### Finding a crystal with a set density among crystals of the Cu3Au type

To find which of 16 crystals of the Cu3Au type reaches a density of 5.546 g/cm³ within 0.500 g/cm³, we ran PBE calculations in the unnamed code, one candidate at a time. The candidates and their already known mean atomic masses were as follows.

```
candidate,mean atomic mass (u)
Mg3W,64
CuO3,28
KHf3,144
Mg3B,21
Hf3Ru,159
Ru3Se,96
RhSi3,47
PdSb3,118
Ta3Ag,163
Nb3Re,116
W3I,170
CsTa3,169
CsAg3,114
Ca3Nb,53
Be3Ga,24
Li3H,5
```

Among crystals of the Cu3Au type, a higher mean atomic mass had mostly gone with a higher density in earlier results, and we chose candidates accordingly.

The first candidate was Be3Ga, and its density came out as 3.829 g/cm³. Since the result was too low, we chose RhSi3, with a higher mean atomic mass (47 u). Its result was 5.511 g/cm³. The result was within the tolerance, and the search ended with this crystal.